Search among crystals of space group R-3m for a set shortest interatomic distance

The search covers 11 crystals of space group R-3m, and ends when a candidate with a shortest interatomic distance of 3.09 Å, within 0.03 Å, is found. Each r2SCAN+rVV10 calculation is done in the unnamed code.

For each candidate, the mean atomic mass is known in advance:

| candidate | mean atomic mass (u) |
|---|---|
| NiCl2 | 43.20 |
| MnCl2 | 41.95 |
| Sb | 121.76 |
| C | 12.01 |
| Bi | 208.98 |
| As | 74.92 |
| NiI2 | 104.16 |
| YCl | 62.18 |
| ScCl | 40.20 |
| CoCl2 | 43.28 |
| Bi2Te2Se | 150.43 |

For crystals of space group R-3m, previous results suggest that the shortest interatomic distance is mostly larger when the mean atomic mass is higher, and the candidates are chosen with this in mind.

The first candidate is As, with a shortest interatomic distance of 2.52 Å. Since this lies below the target, the next candidate is Bi2Te2Se, with a higher mean atomic mass of 150.43 u. It gives 3.04 Å. The result falls short of the target, so a crystal with a higher mean atomic mass is needed. Bi, with 208.98 u, gives 3.07 Å. This crystal is therefore the one that was looked for, and no further candidates need checking.